Surface energy among films with (10-10) faces that contain platinum

Among 8 films with (10-10) faces that contain platinum, which one has a surface energy of 2.034 J/m², within 0.050 J/m²? Calculations with PBEsol in GPAW check one candidate at a time.

Each candidate has a known mean nearest-neighbour distance from earlier calculations. See the table.

| candidate | crystal structure | film | mean nearest-neighbour distance (Å) |
|---|---|---|---|
| VPtSi(10-10) | P6_3/mmc | 3.6 Å | 2.4612 |
| CrPtSb2(10-10) | P-3m1 | 3.6 Å | 2.6570 |
| PtPb(10-10) | NiAs type | 14.9 Å | 2.7594 |
| Al3Pt2(10-10) | P-3m1 | 7.3 Å | 2.4683 |
| Cu5Pt(10-10) | P-3m1 | 6.8 Å | 2.4737 |
| YGaPt(10-10) | P-62m | 12.6 Å | 2.7124 |
| AuPt(10-10) | R-3m | 5.7 Å | 2.7119 |
| CrPtTe4(10-10) | P-3m1 | 6.9 Å | 2.6185 |

For films with (10-10) faces that contain platinum, those with a larger mean nearest-neighbour distance mostly have a lower surface energy. This guides the choice. The first candidate is PtPb(10-10). Its surface energy comes out as 0.813 J/m². That is too low. So a crystal with a smaller mean nearest-neighbour distance is next: Cu5Pt(10-10), with 2.4737 Å. It gives 1.851 J/m². This is too low, so we need a smaller mean nearest-neighbour distance. VPtSi(10-10) has 2.4612 Å. Its result is 2.080 J/m². This crystal fits. The search stops here.